At which biaxial strain in the (0001) plane does the volume per atom of ZnCu2SnO4 (P-3m1) reach 14.054 Å³, within 0.020 Å³? This is answered here by calculations with SevenNet-0 in SevenNet. For reference, the available settings are 0, +0.75, +1.5 and +2.25 %, and no others.

A first run is made at 0 %. The result is 13.673 Å³. It is known that stretching a crystal usually gives it more volume. With the current value too low, the next setting to try is +1.5 %, which yields 13.927 Å³. A linear estimate based on the two most recent runs points to about +2.25 %. Running at the nearest setting, +2.25 %, gives 14.057 Å³. This lies within the tolerance, so the search ends after three runs.